**Finding the biaxial strain in the (010) plane at which Nb4As3P (C2) has a desired volume per atom**

The aim was to find the biaxial strain in the (010) plane at which Nb4As3P (C2) attained a volume per atom of 17.09 Å³ within 0.03 Å³. Calculations were performed with r2SCAN in VASP 6.6.1. Only the settings -1.6, -0.8, 0, +0.8 and +1.6 % were available for the calculations.

We started at +0.8 % and obtained 17.30 Å³. Because stretching a crystal usually gives it more volume and the last result was too high, the search proceeded to 0 %. This run gave 17.15 Å³.

The last step went in the right direction but not far enough, so the next run was made further on, at -0.8 %. It gave 17.00 Å³. Between -0.8 % and 0 %, two adjacent settings, the result crossed the target of 17.09 Å³ without either value falling within the tolerance. The nearest result, 17.15 Å³, was obtained with 0 %. By linear interpolation, the target corresponded to about -0.32 %.

All runs described above are listed below in the order in which they were carried out.

```
strain (%),volume per atom (Å³)
0.8,17.30
0,17.15
-0.8,17.00
```